The task is to find the biaxial strain in the (0001) plane at which AlBAs2 (R3m) has an in-plane stress of -1.8 GPa, within 0.4 GPa. The calculations use PBEsol in GPAW. Runs are possible only at -2, -1, +1 and +2 %.

The search starts at -2 %. The result is -4.1 GPa. So far the value is too low. It is known that more stretching needs more tensile stress. This points to +1 % as the next setting. The result is 1.8 GPa. A linear estimate from the last two runs puts the target at about -0.8 %. The closest setting on offer is -1 %. It gives -2.0 GPa. The result is close enough to the target. No further runs are needed.